**Adjusting the strain along [001] under uniaxial stress to set the band gap of Ba2TiSnO6 (Fm-3m)**

The search concerned Ba2TiSnO6 (Fm-3m): at which strain along [001] under uniaxial stress would its band gap be 2.949 eV, within 0.010 eV? It was carried out with PBEsol in Quantum ESPRESSO 7.5. Only the settings -2, -1, 0, +1 and +2 % were open to calculation.

Starting at 0 %, the calculation gave 2.916 eV. The value was too low. Since one run alone did not indicate the direction, a second one followed at -2 %, giving 2.987 eV.

A straight line through the last two runs reached the target at about -0.9 %. The nearest available setting was -1 %, which gave 2.952 eV. With this value inside the tolerance, the search was complete after three runs.